## Target elastic constant C11: a search through crystals of space group R3m

Which of 12 crystals of space group R3m reaches an elastic constant C11 of 239.53 GPa? A deviation of up to 7.00 GPa is accepted. The candidates are calculated one after the other, using MACE-MPA-0 in MACE. The mean nearest-neighbour distance of each candidate is known from earlier calculations. The values are listed below.

```
candidate   mean nearest-neighbour distance (Å)
LiInAsCl                                 2.5656
LaLuBiP                                  2.9583
Zn7Se3S4                                 2.3932
Ga4InSbP4                                2.4279
Ta2NbVC3                                 2.1639
Mg5Te4S                                  2.7075
Cu4PbP10                                 2.2521
MgTiNi2Bi2                               2.6105
Al3Ga2AsN4                               1.9934
GaB6P7                                   1.9823
Ga4InP5                                  2.4004
AlIn4As3P2                               2.5629
```

Guide for the search: earlier results for crystals of space group R3m. In these, the elastic constant C11 is mostly lower where the mean nearest-neighbour distance is larger.

First, AlIn4As3P2 is tried. Its elastic constant C11 is 104.06 GPa.

The result falls short. The search moves to a smaller mean nearest-neighbour distance. The candidate is Cu4PbP10, at 2.2521 Å. The result is 113.61 GPa.

Since the value is too low, GaB6P7 follows. Its mean nearest-neighbour distance of 1.9823 Å is smaller. The calculation gives 235.04 GPa.

This crystal is the one sought. The search ends after three runs.